Which of 9 films that contain selenium has an electron affinity of 3.552 eV, within 0.050 eV? The electron affinity is calculated with revPBE in SIESTA, one candidate at a time. Structures used here come from an earlier relaxation with PBEsol.

Earlier calculations provide the band gap of all candidates. They are listed here.

| candidate | crystal structure | film | band gap (eV) |
|---|---|---|---|
| Mg6Te5Se(10-10) | P-3m1 | 3.6 Å | 0.60 |
| Tl3AsSe3(11-20) | R3m | 4.9 Å | 1.82 |
| Zr2SeO3(100) | – | 10 Å, Se at the surface | 0.74 |
| Pb5Te3Se2(010) | C2/m | 12.6 Å | 1.01 |
| HgCdSe2(11-20) | P3m1 | 6.5 Å | 1.73 |
| ZnHgTeSe(11-20) | R3m | 4.3 Å | 2.04 |
| Si5Se2O8(10-10) | – | 7 Å, Se at the surface | 1.33 |
| Pb4TeSe3(100) | C2/m | 21.4 Å | 0.66 |
| Cd3TeSeS(11-20) | P3m1 | 6.5 Å | 1.85 |

The choice among films that contain selenium is guided by earlier results. Within films that contain selenium, a larger band gap mostly comes with a smaller electron affinity.

1. The first candidate is HgCdSe2(11-20), with an electron affinity of 3.860 eV.
2. Since the value is above the target, ZnHgTeSe(11-20) is chosen for its larger band gap of 2.04 eV. Its result is 3.274 eV.
3. A linear estimate from the last two results gives a band gap of about 1.89 eV. Of the remaining candidates, Cd3TeSeS(11-20) (1.85 eV) is closest. It yields 3.585 eV.

This is the crystal that was looked for, and the search ends.